Which of 13 crystals of three elements has a formation energy of −0.478 eV/atom, within 0.050 eV/atom? We calculate the formation energy with PBE in CP2K, one candidate at a time.

We start from the mean nearest-neighbour distance of each candidate, which earlier calculations have already provided:

| candidate | mean nearest-neighbour distance (Å) |
|---|---|
| YAlNi (P-62m) | 2.70 |
| ZnGa2Te4 (I-4) | 2.68 |
| Ba3CaH8 (Pm-3m) | 2.56 |
| Zn5Se2S3 (R3m) | 2.39 |
| AgAu2Sn (P-6m2) | 2.79 |
| LaScSi (I4/mmm) | 3.00 |
| Cd3Te2Se (P3m1) | 2.78 |
| Nb2SeS (P-6m2) | 2.56 |
| HfSn3O8 (P-4m2) | 2.05 |
| Al3WN4 (P2/m) | 2.05 |
| Sc2CO (R3m) | 2.10 |
| GeSnO3 (cubic perovskite) | 2.20 |
| Sc5Al2P7 (C2/m) | 2.57 |

Among crystals of three elements, earlier results suggest that the formation energy is mostly higher when the mean nearest-neighbour distance is larger. The search makes use of this trend.

First, we calculate Sc5Al2P7. The result is −1.152 eV/atom. The value lies below the target. We therefore choose a crystal with a larger mean nearest-neighbour distance, namely AgAu2Sn (2.79 Å), which gives 0.002 eV/atom. The linear estimate from the last two results is a mean nearest-neighbour distance of about 2.70 Å. The closest remaining candidate is YAlNi, with 2.70 Å, and it yields −0.609 eV/atom. The value falls short of the target, so we go to a larger mean nearest-neighbour distance. For Cd3Te2Se (mean nearest-neighbour distance 2.78 Å), the result is −0.504 eV/atom. With a result this close to −0.478 eV/atom, this crystal is the answer, found after four runs.